Finding a crystal with a chosen maximum atomic spin moment among films that contain gold

Question: which of 8 films that contain gold has a maximum atomic spin moment of 0.66 μB, within 0.10 μB? The maximum atomic spin moment is calculated one candidate at a time with PBEsol in FLEUR MaX-R8.1.

Earlier calculations give the density of states near the Fermi level of each candidate:

```
candidate     crystal structure                     film  DOS within 0.2 eV of the Fermi level (states/eV per atom)
NiAgAu(0001)                  –  14 Å, Ni at the surface                                                      1.293
NiAuPd2(110)                  –   8 Å, Au at the surface                                                      1.375
Ni6AuPd(110)                  –   8 Å, Au at the surface                                                      1.640
Ni2Au(0001)                   –  12 Å, Au at the surface                                                      1.433
Fe6AuPt(111)                  –   8 Å, Au at the surface                                                      1.099
Mn2CoAu(110)             P4/mmm                    6.3 Å                                                      0.746
Fe2Au(111)                    –   7 Å, Fe at the surface                                                      1.520
HfMnAu(001)                   –  12 Å, Mn at the surface                                                      0.721
```

Among films that contain gold, a higher density of states near the Fermi level has mostly gone with a smaller maximum atomic spin moment in earlier results. The search uses this to pick candidates. The first candidate is HfMnAu(001). Its maximum atomic spin moment comes out as 4.14 μB. Too high, so a crystal with a higher density of states near the Fermi level is next: Ni2Au(0001) (density of states near the Fermi level 1.433 states/eV per atom). It gives 0.67 μB. The result is close enough to 0.66 μB, and the search ends with this crystal.